# Search over biaxial strain in the (001) plane for a target in-plane stress of GeO2 (P4_2/mnm)

For GeO2 (P4_2/mnm), the question was at which biaxial strain in the (001) plane its in-plane stress would equal -8.5 GPa, within 0.8 GPa. It was answered with rigid-ion Morse calculations run in LAMMPS. The calculations could be set up only at the following settings: -1.6, -0.8, +0.8 and +1.6 %.

At -0.8 %, the first result was -4.2 GPa. The value so far was too high. Since more stretching needs more tensile stress, the next run used -1.6 %, which gave -8.8 GPa. The result matched the target of -8.5 GPa within the tolerance, and no further runs were made. An interpolation between the results placed exactly -8.5 GPa at about -1.548 %.